# Search over thickness of a film with (100) faces for a target mean nearest-neighbour distance of Si2PbC3 (Imm2)

The aim is to find the thickness of a film with (100) faces at which Si2PbC3 (Imm2) has a mean nearest-neighbour distance of 1.8348 Å to within 0.0040 Å. Each run is a PBE calculation in GPAW 26.7.0. The accessible settings are limited to 4.9, 6.5, 8.2 and 9.8 Å.

Starting from 8.2 Å gives 1.9128 Å.

The value is above the target. To see the direction of change, the next run is at 4.9 Å, which gives 1.8345 Å. This is within the tolerance, so the search ends after two runs.